We want to know the biaxial strain in the (100) plane at which Y2Si2O7 (C2/m) has an in-plane stress of 3.236 GPa, to within 0.300 GPa. The runs below were done with PBE in VASP. Results can be looked up for the settings -1.6, -0.8, +0.8 and +1.6 %, but not for any intermediate setting.

The search begins with a run at +0.8 %. The result is 1.547 GPa. At this point the result is too low. It is known that more stretching needs more tensile stress. The search therefore continues with +1.6 %, and the value becomes 3.095 GPa. This is within the tolerance, so the search stops here.